This study seeks the thickness of a film with (10-10) faces that brings the density of states near the Fermi level of Mg2Zn (P-62m) to 0.394 states/eV per atom, within 0.005 states/eV per atom, by means of PBE calculations with VASP. Calculations could be carried out only at 4.6, 9.3, 13.9 and 18.5 Å.

At 4.6 Å, the first result is 0.561 states/eV per atom. A result that is too high at the outermost setting leaves only one direction open. The subsequent run therefore used 9.3 Å, for which the value was 0.403 states/eV per atom. The result approached the target without attaining it, and the next setting, 13.9 Å, lies further on. It returns 0.391 states/eV per atom. This value lies within the tolerance, and the search therefore ends after three runs.